This brief seeks the pressure that brings the volume per atom of Cs2PbSe3 (C2/m) to 33.07 Å³ within 0.50 Å³, using PBEsol in VASP 6.6.1. Calculations are restricted to 0, 1.5, 3 and 6 GPa, with no values in between.

The first run, at 6 GPa, gives 30.42 Å³. Because pressure lowers the volume per atom, a value that is too low points towards 3 GPa. That setting yields 32.98 Å³. This is within the tolerance, so the search ends.